A search among crystals that contain tungsten for a given formation energy: progress report

We are looking for a crystal among 14 crystals that contain tungsten whose formation energy is -0.2571 eV/atom, to within 0.0200 eV/atom. Each candidate is calculated with PET-MAD-S 1.6 in UPET 0.3.1, one after the other.

Previous calculations supply the mean nearest-neighbour distance of each candidate. They are summarised in the following table.

```
candidate,structure,mean nearest-neighbour distance (Å)
Ti2VWSi8,C222,2.4965
WMoAsP3,Cm,2.3198
TiWSi2Ge2,F222,2.5546
HfNb3WC5,R3m,2.2268
TiAl2W,P4/mmm,2.7733
Ta2W3CN4,Cm,2.1908
TiGa6W,C2/m,2.6371
W2MoSi5Ge,C2,2.5574
HfTaWC3,C2/c,2.2144
TiW,Fd-3m,2.7574
TaW2Mo2,Cm,2.7438
NbW3Si6Ge2,Cm,2.6117
W2MoN3,P-62c,2.1791
TiW2,C2/m,2.7152
```

A useful guide comes from earlier results for crystals that contain tungsten: where the mean nearest-neighbour distance is larger, the formation energy is mostly higher as well.

We started with HfNb3WC5, which gives -0.6156 eV/atom.

The result is below the target, which points to a crystal with a larger mean nearest-neighbour distance. Next is TiGa6W (2.6371 Å), giving -0.1716 eV/atom.

The last two results define a straight line that reaches the target at a mean nearest-neighbour distance of about 2.5581 Å. Among those left, W2MoSi5Ge is closest (2.5574 Å), and its result is -0.2235 eV/atom.

A straight line through the last two results puts the target at a mean nearest-neighbour distance of about 2.5058 Å. Of the remaining candidates, Ti2VWSi8 (2.4965 Å) comes nearest, and it gives -0.4392 eV/atom.

From a linear estimate through the last two points, the target corresponds to a mean nearest-neighbour distance near 2.5479 Å. The closest candidate left is TiWSi2Ge2, at 2.5546 Å, which yields -0.2469 eV/atom.

This is within the tolerance, so this crystal is the one sought.